# Choosing the strain along [110] under uniaxial stress for a wanted mean nearest-neighbour distance of WO3 (P4/ncc)

Which strain along [110] under uniaxial stress brings the mean nearest-neighbour distance of WO3 (P4/ncc) to 1.8221 Å, within 0.0009 Å? PBEsol calculations in the unnamed plane-wave code give the answer. We can run at -3, -1.5, 0, +1.5 and +3 % only.

At 0 %, the first run gives 1.8257 Å. Because stretching a crystal usually moves its atoms apart, a value that is too high points to −3 % as the next setting. It gives 1.8187 Å. A straight line through the two latest runs hits the target at about −1.5 %. At −1.5 %, the nearest available setting, the result is 1.8226 Å. With this result inside the tolerance, the search is complete.